## Search for the biaxial strain in the (001) plane that gives MgAg2SiS4 (I-4) a target volume per atom

The search concerns MgAg2SiS4 (I-4): which biaxial strain in the (001) plane gives a volume per atom of 22.69 Å³, within 0.02 Å³? It is carried out with SevenNet-0 in SevenNet. Calculations are possible at 0, +1.5, +3 and +4.5 % and at no other setting.

The search begins at 0 %, which gives 22.27 Å³. The value so far is too low. Since stretching a crystal usually gives it more volume, +3 % was run next. It gave 22.57 Å³. A linear estimate from the last two runs puts the target near +4.2 %. The closest setting available is +4.5 %, which gives 22.69 Å³. This result lies within the tolerance, so no further runs are needed. Total: three runs.